The search ran over 14 crystals that contain oxygen, looking for a density of 10.491 g/cm³ within 0.200 g/cm³. Candidates were calculated one after another with r2SCAN in VASP.

The mean atomic mass of every candidate was already known and was listed as follows.

```json
[
  {"candidate": "NbO2 (C2/m)", "mean atomic mass (u)": 41.63},
  {"candidate": "SrCu2O2 (I4_1/amd)", "mean atomic mass (u)": 49.34},
  {"candidate": "Hf2WSiO8 (I-4m2)", "mean atomic mass (u)": 58.07},
  {"candidate": "NbO2 (I4_1/a)", "mean atomic mass (u)": 41.63},
  {"candidate": "Mg2Zn5CdO8 (Pm)", "mean atomic mass (u)": 38.49},
  {"candidate": "Ca3P2O8 (R-3m)", "mean atomic mass (u)": 23.86},
  {"candidate": "KSn4P3O12 (R3c)", "mean atomic mass (u)": 39.94},
  {"candidate": "HfIn2Cu2SnO8 (Imm2)", "mean atomic mass (u)": 55.85},
  {"candidate": "SrTaO3 (I4/mcm)", "mean atomic mass (u)": 63.31},
  {"candidate": "TiSiO4 (Pmma)", "mean atomic mass (u)": 23.32},
  {"candidate": "MgCdS2O8 (Amm2)", "mean atomic mass (u)": 27.40},
  {"candidate": "Y4HfTi3O14 (R-3m)", "mean atomic mass (u)": 40.99},
  {"candidate": "AlAgTe2O8 (P2/c)", "mean atomic mass (u)": 43.17},
  {"candidate": "Au3SbO4 (P-43n)", "mean atomic mass (u)": 97.08}
]
```

For crystals that contain oxygen, earlier results suggested that when the mean atomic mass was higher, the density was mostly higher too. That steered the choice.

Our first calculation was for Y4HfTi3O14 and gave a density of 5.662 g/cm³.

It was too low, so we went for a crystal with a higher mean atomic mass. That was SrTaO3, at 63.31 u, and it came out at 8.004 g/cm³.

To bring the value up, the next pick had a higher mean atomic mass. It was Au3SbO4, whose mean atomic mass was 97.08 u, and the result was 10.428 g/cm³.

This was the crystal we wanted, so we stopped there.